This search looks for the thickness of a film with (110) faces at which the band gap of Ta2O5 (Cmmm) equals 2.792 eV, to within 0.030 eV. All runs are done with optB88-vdW in CP2K. A run can be set up at 3.7, 7.4, 11.1 and 14.9 Å, but not at any other setting.

The first setting is 3.7 Å, and it gives 2.913 eV.

An end setting was tried first, and the value it gave lies above the target. The remaining candidates are therefore all on one side. 7.4 Å is next and yields 2.812 eV.

This is within tolerance: 2.812 eV at 7.4 Å. The search stops here, after two runs.